The task is to find, among 11 films with (001) faces that contain silicon, one with a work function within 0.04 eV of 4.79 eV. Each candidate requires a separate PBEsol calculation in Quantum ESPRESSO.

For each candidate, the mean nearest-neighbour distance is available from earlier calculations. The values are these:

| candidate | crystal structure | film | mean nearest-neighbour distance (Å) |
|---|---|---|---|
| Ca3Sc2Si5(001) | – | 10 Å, Sc at the surface | 2.677 |
| HfPdSi(001) | Pnma | 3.8 Å | 2.467 |
| Ba2Ca3Si5(001) | – | 10 Å, Ba at the surface | 2.731 |
| Ta2WSi6(001) | C222 | 13.0 Å | 2.540 |
| IrSi(001) | Pnma | 9.4 Å | 2.384 |
| TiSi2(001) | Fddd | 8.5 Å | 2.499 |
| WMo2Si6(001) | C222 | 6.6 Å | 2.518 |
| TiNiSi(001) | Pnma | 7.0 Å | 2.370 |
| PdSi(001) | Pnma | 6.1 Å | 2.409 |
| Ru2Si(001) | Pnma | 14.8 Å | 2.422 |
| Ir3SiGe2(001) | – | 9 Å, Si at the surface | 2.411 |

Rule from earlier results, limited to films with (001) faces that contain silicon: a larger mean nearest-neighbour distance mostly goes with a smaller work function. This rule guides the choice.

Starting with PdSi(001), the calculated work function is 4.59 eV. Since the value lies below the target, IrSi(001) is chosen for its smaller mean nearest-neighbour distance of 2.384 Å. It yields 4.81 eV. This crystal is the one sought, and the search ends after two runs.